At which pressure does the lattice parameter c of CoSe (NiAs type) come to 5.0431 Å, within 0.0040 Å? This is determined with PBEsol in GPAW 26.7.0. The accessible settings are limited to 0, 2, 4 and 8 GPa.

At 0 GPa, the first run yields 5.1144 Å. Because pressure usually shortens the lattice parameters, a value that is too high calls for 4 GPa. This gives 5.0764 Å. From a straight line through the last two results, the target lies at about 7.5 GPa. We run at 8 GPa, the nearest setting available, and obtain 5.0426 Å. The target of 5.0431 Å is thus met within tolerance, after three runs.

The table below gives every run in chronological order.

| pressure (GPa) | c (Å) |
|---|---|
| 0 | 5.1144 |
| 4 | 5.0764 |
| 8 | 5.0426 |